**Share of Te replaced by As as a control on the lattice parameter a of ZnCdTe2 (P3m1)**

The task was to find the share of Te replaced by As that brought the lattice parameter a of ZnCdTe2 (P3m1) to 4.38 Å, within 0.01 Å. Calculations were done with PBE in GPAW. The available runs covered 0, 5.56, 12.5 and 25 % and no other settings.

The first run, at 5.56 %, gave 4.47 Å. As the value was too high and the direction unclear, we made a second run at 25 %. The result was 4.38 Å. This was within the tolerance, and the search ended after two runs.